Which pressure brings ScNi2 (cubic Laves) to the set volume per atom

For ScNi2 (cubic Laves), the pressure is varied until the volume per atom is 12.74 Å³ within 0.04 Å³. Each run is an AM05 calculation in SIESTA. Calculations are available at 0, 2.5, 5 and 10 GPa and at no other settings.

Starting at 0 GPa: 13.10 Å³.

Current result too high, and pressure lowers the volume per atom, so the search moves to 5 GPa. Result: 12.73 Å³.

The search ends with this run, as the result lies within the tolerance.

An interpolation between runs puts exactly 12.74 Å³ at about 4.86 GPa.